Calculations with vdW-DF-cx in VASP 6.6.1 were used to find the pressure at which NaZnCO3F (P-6m2) has a lattice parameter c of 3.823 Å, within 0.006 Å. Runs can be performed at 0, 2, 4 and 6 GPa, and at no other setting.

A first calculation at 0 GPa yielded 3.838 Å. So far the result is too high. It is known that pressure usually shortens the lattice parameters. The search therefore moves to 4 GPa. There the value is 3.785 Å. A straight line through the last two runs reaches the target at about 1.1 GPa. The nearest available setting is 2 GPa, which gave 3.810 Å. No available setting meets the tolerance. The results for 0 GPa and 2 GPa, two adjacent settings, lie on either side of 3.823 Å. The better of these is 2 GPa, giving 3.810 Å. Interpolating linearly between them, the target would be reached at about 1.1 GPa.